## Crystals that contain palladium with a prescribed mean nearest-neighbour distance

Which of 13 crystals that contain palladium reaches a mean nearest-neighbour distance of 2.620 Å, within 0.010 Å? Each candidate is calculated in turn with PBEsol in VASP 6.6.1.

The mean atomic mass of each candidate is already known and is listed below.

```
candidate,structure,mean atomic mass (u)
CdNiPd2,Pmm2,96.0
Pd4PtGe,P-6m2,115.6
Pd2Ir2Si3Ge,Pm,94.3
FeNiPdPt,Pmmm,104.0
TiPd3Si3Ge,Pm,65.5
CuAg3Pd2Sn2,Pm,104.7
Co4AgPd3,R-3m,82.9
CoPd,NiAs type,82.7
CoPdSi4,I4_1/amd,46.3
TiZnPd2,Heusler,81.5
Ti2V2PdSi3,Pmmm,48.5
LiPdPt3,R3m,139.7
Co5Pd3,C2/m,76.7
```

For crystals that contain palladium, earlier results show that a higher mean atomic mass mostly goes with a larger mean nearest-neighbour distance, and this guides the choice.

The calculation for CuAg3Pd2Sn2, taken first, yields 2.765 Å. Too high. Moving to a lower mean atomic mass, the next candidate is Co5Pd3 (76.7 u), which gives 2.507 Å. The last two results, joined by a straight line, point to a mean atomic mass of about 89.0 u. Of the remaining crystals, Pd2Ir2Si3Ge, with 94.3 u, is closest and gives 2.421 Å. Against expectation from the mean atomic mass, the result for Pd2Ir2Si3Ge lies further from the target. Further candidates follow. Since the result is too low, FeNiPdPt is taken next, with its higher mean atomic mass of 104.0 u. It gives 2.619 Å. This is the crystal in question, and no further candidates need be examined.